Which of 16 crystals of two elements has a mean nearest-neighbour distance of 2.76 Å, within 0.03 Å? The mean nearest-neighbour distance is calculated for one candidate at a time, with PBE+SOC in VASP 6.6.1. The candidates and their known mean atomic masses are listed below.

```
candidate	structure	mean atomic mass (u)
TiN	rock salt	30.94
LaSn3	Cu3Au type	123.76
OsSi	P2_13	109.16
MoC	WC type	53.98
ScRu	CsCl type	73.01
AlAs	zinc blende	50.95
HfO2	fluorite	70.16
InSb	zinc blende	118.29
GeTe	rock salt	100.11
TaW2	I4/mmm	182.88
SiGe	zinc blende	50.36
TiW3	Ama2	149.85
SnC	zinc blende	65.36
TiRu3	I4/mmm	87.77
NbRu	Cmmm	96.99
PbS	rock salt	119.63
```

Among crystals of two elements, a higher mean atomic mass mostly goes with a larger mean nearest-neighbour distance. This follows from earlier results and guides the search.

1. We start with TiW3, which gives 2.60 Å.
2. Since the value is too low, we move to a higher mean atomic mass. The candidate is TaW2 (182.88 u), which gives 2.76 Å.

The value fits the target within the tolerance. The search ends after two runs.